## Finding the strain along [0001] under uniaxial stress that gives SiGe (wurtzite) the wanted volume per atom

Using r2SCAN in the unnamed plane-wave code, we look for the strain along [0001] under uniaxial stress at which SiGe (wurtzite) reaches a volume per atom of 20.92 Å³, allowing 0.03 Å³ either way. Runs can only be done at the following settings: -3.6, -2.4, -1.2 and 0 %.

Our first run is at 0 %, with a result of 21.30 Å³. Running −2.4 % next gives 20.92 Å³. The choice of side comes from the fact that stretching a crystal usually gives it more volume, and the value before it was too high. With that, the result is inside the tolerance and no further runs are needed.